## Finding a target longitudinal speed of sound among crystals of space group P4/mmm

Target: a longitudinal speed of sound of 5.549 km/s, within 0.200 km/s, among 9 crystals of space group P4/mmm. Calculations are PET-OMat-S in UPET, one candidate per run. For each candidate I already have the mean atomic mass:

| candidate | mean atomic mass (u) |
|---|---|
| RbSr3AsSe2 | 83.0 |
| La2ZnPt | 134.6 |
| NbZnNi2 | 68.9 |
| NdSn2Pb | 147.2 |
| MnInNiCu | 73.0 |
| Sr2VSbO6 | 44.4 |
| SrZnO2 | 46.2 |
| TiAlCN | 25.2 |
| TiNbAl2 | 48.7 |

From what I have seen before for crystals of space group P4/mmm, the longitudinal speed of sound tends to fall as the mean atomic mass rises. I pick candidates on that basis.

Candidate 1 is La2ZnPt. Result: 2.994 km/s. Below target. Next candidate: RbSr3AsSe2, mean atomic mass 83.0 u, which is lower. It gives 3.635 km/s. That is too low, so next is a crystal with a lower mean atomic mass: TiNbAl2, at 48.7 u. It gives 6.421 km/s. The last two results point, along a straight line, to a mean atomic mass near 59.4 u. I ran NbZnNi2, whose mean atomic mass is 68.9 u, and got 5.488 km/s. This is within tolerance, so the search ends here after four runs.